Finding a crystal with a set defect formation energy among oxygen vacancies

To find which of 12 oxygen vacancies reaches a defect formation energy of 3.77 eV within 0.10 eV, we ran PBEsol calculations in the unnamed code, one candidate at a time. The table below lists the maximum shift of a host atom of each candidate, taken from earlier calculations.

| candidate | crystal structure | defect | max. shift of a host atom (Å) |
|---|---|---|---|
| SrSb2O6 | P-31m | O vacancy, cell of 26 atoms | 0.176 |
| LaTaO4 | C2/c | O vacancy (4-fold site), cell of 23 atoms | 0.120 |
| Mg5ZnO6 | Cm | O vacancy (site 2 of 6), cell of 35 atoms | 0.083 |
| Si6GeSnO16 | C2 | O vacancy (site 3 of 8), cell of 23 atoms | 0.909 |
| SnSiO4 | P2 | O vacancy (site 4 of 6), cell of 35 atoms | 1.727 |
| Nb2CO | Imm2 | O vacancy, cell of 35 atoms | 0.022 |
| TaAlO4 | Pbcn | O vacancy (next to 1 Al and 2 Ta), cell of 47 atoms | 0.096 |
| SrCu2O3 | Cmmm | O vacancy (6-fold site), cell of 35 atoms | 0.121 |
| Ca3GeO | Imma | O vacancy, cell of 29 atoms | 0.088 |
| AlIn2Cu3O6 | C2/m | O vacancy (next to 2 Al, 1 Cu and 1 In), cell of 35 atoms | 0.682 |
| La2Ti2O7 | Cmc2_1 | O vacancy (site 3 of 7), cell of 43 atoms | 0.395 |
| Sr4AlMoO8 | Cmmm | O vacancy (next to 1 Al), cell of 27 atoms | 0.271 |

The choice followed earlier results for oxygen vacancies, in which a larger maximum shift of a host atom was mostly accompanied by a lower defect formation energy.

A first calculation for the O vacancy in SnSiO4 gave 2.29 eV. Too low. The next candidate, the O vacancy in Si6GeSnO16, had a smaller maximum shift of a host atom of 0.909 Å and came out at 3.75 eV. This crystal met 3.77 eV, which ended the search after two runs.